## Ionisation energy among films with (110) faces

Out of 10 films with (110) faces, we want the one with an ionisation energy of 5.535 eV, within 0.040 eV. Calculations use r2SCAN in GPAW 26.7.0 and treat one candidate at a time. Earlier calculations give the mean nearest-neighbour distance of each candidate, as listed in the table below.

| candidate | crystal structure | film | mean nearest-neighbour distance (Å) |
|---|---|---|---|
| SrCaPCl(110) | P4/mmm | 12.1 Å | 2.88 |
| BeSiAs2(110) | I-42d | 7.5 Å | 2.26 |
| InAs(110) | zinc blende | 8.6 Å | 2.62 |
| GaCuS2(110) | I-42d | 7.5 Å | 2.24 |
| CdGeP2(110) | I-42d | 6.1 Å | 2.34 |
| AlSb(110) | zinc blende | 4.4 Å | 2.61 |
| RbBr(110) | rock salt | 7.4 Å | 3.41 |
| BN(110) | zinc blende | 5.1 Å | 1.48 |
| GaAs(110) | zinc blende | 22.0 Å | 2.45 |
| ZnS(110) | zinc blende | 5.7 Å | 2.27 |

In earlier work on films with (110) faces, crystals with a larger mean nearest-neighbour distance mostly had a lower ionisation energy. We rely on this trend, within films with (110) faces, to pick the next candidate.

The first candidate is BN(110), and its ionisation energy comes out as 6.723 eV. The value exceeds the target, so GaCuS2(110), with a larger mean nearest-neighbour distance of 2.24 Å, comes next and gives 5.499 eV. This is the crystal that meets the target of 5.535 eV, so the search is complete.